**Finding a target electron affinity among films with (010) faces**

Among 9 films with (010) faces, we look for one whose electron affinity equals 3.25 eV, within 0.05 eV, calculating one candidate after another with PBEsol in Quantum ESPRESSO. Earlier calculations provide the following values of the band gap for the candidates.

```json
[
  {"candidate": "ZnCl2(010)", "crystal structure": "Pna2_1", "film": "7.8 Å", "band gap (eV)": 3.722},
  {"candidate": "PdSeS(010)", "crystal structure": "P2_1/c", "film": "5.7 Å", "band gap (eV)": 0.534},
  {"candidate": "Li2AlGaO4(010)", "crystal structure": "C2/m", "film": "5.7 Å", "band gap (eV)": 3.083},
  {"candidate": "AlGaInN3(010)", "crystal structure": "Cm", "film": "9.8 Å", "band gap (eV)": 1.244},
  {"candidate": "ZrSiN2F2(010)", "crystal structure": "Fdd2", "film": "7.4 Å", "band gap (eV)": 2.718},
  {"candidate": "Mg2Be4P3N(010)", "crystal structure": "Cm", "film": "7.0 Å", "band gap (eV)": 1.403},
  {"candidate": "Na2ZnGeO4(010)", "crystal structure": "C222_1", "film": "7.7 Å", "band gap (eV)": 2.389},
  {"candidate": "CdSb(010)", "crystal structure": "Pbca", "film": "8.3 Å", "band gap (eV)": 0.568},
  {"candidate": "Al2B2PN3(010)", "crystal structure": "Cm", "film": "4.0 Å", "band gap (eV)": 0.571}
]
```

Earlier results for films with (010) faces show that those with a larger band gap mostly have a smaller electron affinity. This guides the choice of the next candidate.

The search begins with Al2B2PN3(010). Its electron affinity comes out at 4.47 eV.

To bring the result down toward the target, we choose a larger band gap: ZrSiN2F2(010) with 2.718 eV, giving 3.24 eV.

With this result, the crystal matches the target, and the search finishes.